### Locating a target lattice parameter c among crystals of the WC type

Among 12 crystals of the WC type, one with a lattice parameter c of 3.3977 Å to within 0.0700 Å is sought. Each candidate in turn is calculated with r2SCAN in VASP 6.6.1. The candidates and their known mean atomic masses are as follows.

| candidate | mean atomic mass (u) |
|---|---|
| InP | 72.9 |
| AgSn | 113.3 |
| ZrGa | 80.5 |
| NbAs | 83.9 |
| NbN | 53.5 |
| MoC | 54.0 |
| InPd | 110.6 |
| NbP | 61.9 |
| WSi | 106.0 |
| NiPt | 126.9 |
| BP | 20.9 |
| PdRu | 103.7 |

The choice of candidates rests on earlier results for crystals of the WC type: in these, a higher mean atomic mass usually comes with a larger lattice parameter c.

The calculation for the first candidate, MoC, yields 2.8211 Å.

The result is too low. The next candidate therefore has a higher mean atomic mass: ZrGa, at 80.5 u, which gives 4.6689 Å.

The last two results, joined by a straight line, point to a mean atomic mass of about 62.3 u. The next candidate is NbP, whose mean atomic mass of 61.9 u comes closest, and it gives 3.3245 Å.

To raise the value, a crystal with a higher mean atomic mass is needed. InP, with 72.9 u, gives 3.4038 Å.

It is thus the crystal that was looked for.